For Sr2CuI2Cl4 (I4/mmm), the pressure was sought at which the density equalled 3.73 g/cm³ to within 0.04 g/cm³. All runs used PBE in GPAW. Runs were possible only at 0, 1.5, 3 and 4.5 GPa.

The first run, at 0 GPa, gave 3.36 g/cm³.

Because pressure raises the density, and because the value so far was too low, the search continued with 1.5 GPa. This run gave 3.73 g/cm³.

This was within the tolerance, and the search ended after two runs.